The target is a density of 4.985 g/cm³ for SrCaZr2O6 (P4/mmm), to within 0.030 g/cm³. The setting varied is pressure, and each run uses PET-OMAD-S in UPET. The data cover the settings 0, 5, 10, 15 and 20 GPa and no others.

At 20 GPa, the starting point, the result is 5.363 g/cm³.

It is known that pressure raises the density. With the current value too high, the next run uses 15 GPa and yields 5.251 g/cm³.

The last two runs, joined by a straight line, point to roughly 3.1 GPa. 5 GPa is the closest setting available and yields 4.997 g/cm³.

Here the result is close enough to 4.985 g/cm³ to fall within the tolerance, which ends the search.

Listed in order of execution, the runs are as follows.

```
pressure (GPa)  density (g/cm³)
20                        5.363
15                        5.251
5                         4.997
```